Aim: find the share of K replaced by Cs at which KCl (rock salt) has a mean nearest-neighbour distance of 3.375 Å, within 0.020 Å, using PBE in SIESTA 5.4.2. Calculations can be done at 0, 25, 50, 75 and 100 % and at no other settings.

The first run, at 75 %, gives 3.457 Å.

This is above the target. With a single run the direction is unclear, so 50 % is tried next: 3.386 Å. That is close enough to the target of 3.375 Å, and the search stops after two runs.